Find one of 11 crystals of space group Im-3m whose degree of spin polarisation near the Fermi level is 14.86 %, within 2.00 %. You compute the candidates one after another using PBEsol in GPAW. The table below lists the volume per atom of each candidate, taken from earlier calculations.

```json
[
  {"candidate": "Co7Ru", "volume per atom (Å³)": 11.20},
  {"candidate": "Al5Co3", "volume per atom (Å³)": 12.26},
  {"candidate": "FeMo7", "volume per atom (Å³)": 14.84},
  {"candidate": "Ti3Co5", "volume per atom (Å³)": 11.92},
  {"candidate": "Fe7Ru", "volume per atom (Å³)": 11.53},
  {"candidate": "Ti3Fe5", "volume per atom (Å³)": 12.04},
  {"candidate": "Ti3AlCo4", "volume per atom (Å³)": 12.38},
  {"candidate": "Ti3Ru5", "volume per atom (Å³)": 14.04},
  {"candidate": "Ni7Ru", "volume per atom (Å³)": 10.96},
  {"candidate": "Co3Cu5", "volume per atom (Å³)": 11.07},
  {"candidate": "Fe7W", "volume per atom (Å³)": 11.58}
]
```

For crystals of space group Im-3m, previous calculations show that volume per atom and degree of spin polarisation near the Fermi level mostly move in opposite directions. A larger volume per atom thus points to a lower degree of spin polarisation near the Fermi level, and we choose accordingly.

You start with Ti3Fe5, which gives 38.90 %. That is too high, so the next candidate has a larger volume per atom: Ti3Ru5, with 14.04 Å³. It gives 15.27 %. The value is close enough to 14.86 %, so this crystal is the answer.